**A prescribed maximum zone-centre vibration frequency for TaC (rock salt) and the share of Ta replaced by W required to reach it**

The share of Ta replaced by W at which the maximum zone-centre vibration frequency of TaC (rock salt) attains 623.73 cm⁻¹, to within 3.00 cm⁻¹, is to be determined. For this purpose, calculations are carried out with PET-OMAD-S using UPET 0.3.1. The settings open to calculation are restricted to 0, 25, 50, 75 and 100 %.

The first run, at 75 %, gives 616.24 cm⁻¹. Because the value is too low and the direction of the required change is not yet known, a second calculation is performed at 100 %. The result is 565.16 cm⁻¹. The direction of the last step must be reversed, and the run at 50 %, on the other side, gives 624.83 cm⁻¹. Since this falls within the tolerance, the search is complete, three runs having been made. If the runs are interpolated, exactly 623.73 cm⁻¹ corresponds to about 53.2 %.